The task is to find the shear strain between [100] and [001] at which Mg14AlGa (Amm2) has a mean nearest-neighbour distance of 3.0826 Å. A deviation of 0.0020 Å is allowed. Each run is a calculation with CHGNet 0.3.0, done in the chgnet package. Calculations are available only at 0, +1.5, +3 and +4.5 %.

The first run is at +3 %. It gives 3.0639 Å. The value is below the target. We do not yet know the direction. A second run at +1.5 % gives 3.0756 Å. A linear estimate from the last two runs gives about +0.6 %. The nearest available setting is 0 %. There we get 3.0833 Å. With 3.0833 Å, the run at 0 % meets the target. The search is over after three runs.